### Finding the biaxial strain in the (001) plane that gives TiO2 (P4_2/mnm) a chosen in-plane stress

The task: find the biaxial strain in the (001) plane at which TiO2 (P4_2/mnm) has an in-plane stress of 2.064 GPa, within 0.500 GPa. We calculate with Buckingham in LAMMPS 22 Jul 2025. The answer has to come from a fixed set of settings, because runs are possible only at -1, -0.5, +0.5 and +1 %.

At +1 %, our first run yields 4.370 GPa.

The last value is too high, and more stretching needs more tensile stress. So we step to -0.5 %, where the calculation returns -2.313 GPa.

If we draw a straight line through the last two results, it hits the target near +0.48 %. At +0.5 %, the nearest setting, we obtain 2.225 GPa.

That meets the target: at +0.5 % the value is 2.225 GPa.